# Tuning the mean nearest-neighbour distance of CdTe (zinc blende) by biaxial strain in the (111) plane

Goal: find the biaxial strain in the (111) plane at which the mean nearest-neighbour distance of CdTe (zinc blende) reaches 2.847 Å, within 0.001 Å. Calculated with r2SCAN in VASP 6.6.1. The available settings are -1, 0, +1 and +2 %. Nothing in between can be run.

Run 1, at 0 %, gives 2.840 Å.

The result is too low. From physics, stretching a crystal usually moves its atoms apart. So the search goes to +2 %. It gives 2.846 Å.

Close enough to 2.847 Å. Search done after two runs.